# Screening crystals that contain titanium for a target density of states near the Fermi level

The aim is to find which of 15 crystals that contain titanium has a density of states near the Fermi level of 1.052 states/eV per atom, within 0.040 states/eV per atom. The density of states near the Fermi level is calculated for one candidate at a time with PBEsol in the unnamed plane-wave code.

For each candidate, the mean nearest-neighbour distance from earlier calculations is given below.

| candidate | structure | mean nearest-neighbour distance (Å) |
|---|---|---|
| TiW2 | I4/mmm | 2.698 |
| NaTiO2 | R-3m | 2.124 |
| TiTaSi2 | Pmmm | 2.581 |
| TiCo2Mo | Cmmm | 2.576 |
| LaY2TiO6 | P3m1 | 2.216 |
| TiTa3C4 | Pm-3m | 2.204 |
| Hf2TiMoN2 | Amm2 | 2.090 |
| TiTaNbC3 | Imm2 | 2.182 |
| TiNi | CsCl type | 2.572 |
| HfTi2C3 | P-3m1 | 2.190 |
| TiVSiGe | Pm | 2.508 |
| Ti2VC3 | I4/mmm | 2.086 |
| TiNbPC | P4/mmm | 2.329 |
| TiC | P6_3/mmc | 2.068 |
| Ti2AlB | P6_3/mmc | 2.354 |

Earlier results for crystals that contain titanium show that those with a larger mean nearest-neighbour distance mostly have a higher density of states near the Fermi level. This guides the choice of the next candidate. The first calculation, for Hf2TiMoN2, yields a density of states near the Fermi level of 0.539 states/eV per atom. Since the value is below the target, a crystal with a larger mean nearest-neighbour distance is chosen next. This is Ti2AlB (2.354 Å), which gives 0.696 states/eV per atom. To bring the value up, TiCo2Mo is calculated next, with a larger mean nearest-neighbour distance of 2.576 Å. It yields 1.057 states/eV per atom. With this result the target of 1.052 states/eV per atom is met, and the search stops after three runs.